Which pressure gives Al12CuRu (Amm2) a volume per atom of 14.3 Å³ within 0.1 Å³? Runs with PBEsol in the unnamed plane-wave code answer this. Calculations can be run at 0, 2.5, 5 and 10 GPa and at no other settings.

Run 1 at 0 GPa: 15.6 Å³. The result is too high, and pressure lowers the volume per atom. The search therefore continues with 5 GPa, giving 14.9 Å³. The last two runs, joined by a straight line, put the target near 9.3 GPa. At 10 GPa, the closest setting available: 14.4 Å³. The search is complete after three runs, as this result lies within tolerance.